At which pressure does the lattice parameter b of Bi4Te4SeS (C2/m) come to 4.16 Å, within 0.01 Å? This is determined below with LDA in SIESTA. The settings considered here are restricted to 0, 2, 4, 6 and 8 GPa.

At 0 GPa, a value of 4.27 Å is obtained. It is known that pressure usually shortens the lattice parameters. With the current value too high, the calculation was therefore repeated at 2 GPa, which yielded 4.23 Å.

A straight line through the last two runs reaches the target at about 5.5 GPa. The nearest available setting, 6 GPa, gives 4.16 Å. This lies within the tolerance, and the search was concluded after three runs.